For Pt (fcc), the strain along [110] under uniaxial stress yielding a volume per atom of 15.76 Å³ to within 0.01 Å³ is sought. MACE-MPA-0 calculations with MACE are used for this purpose. The search was confined to the discrete settings 0, +1.5, +3 and +4.5 %.

A value of 15.72 Å³ results from the initial calculation at 0 %. The value obtained so far was too low. Since stretching a crystal usually gives it more volume, the search was moved to +3 %, where 15.79 Å³ was obtained.

A linear estimate from the last two runs places the target near +1.7 %, so the closest available setting, +1.5 %, is used next and yields 15.76 Å³. The target of 15.76 Å³ is thus met at +1.5 %, with 15.76 Å³, after three runs.